The task is to find the pressure at which KLaHf2O6 (Amm2) has a minimum direct gap of 3.88 eV, to within 0.01 eV. The calculations use PBE in CP2K 2026.2. Before these calculations, the structures had been relaxed with another method, PBEsol. The runs were limited to 0, 2, 4 and 8 GPa, and any answer has to be chosen from among these settings.

We begin at 8 GPa, where the calculation gives 3.75 eV. Run one used an extreme setting and fell short of the target. With only one direction left to try, 2 GPa came next and gave 3.84 eV. A straight line through the last two runs reaches the target at about -0.7 GPa. The nearest available setting is 0 GPa, which gives 3.88 eV. The value is within the tolerance, which completes the search after three runs.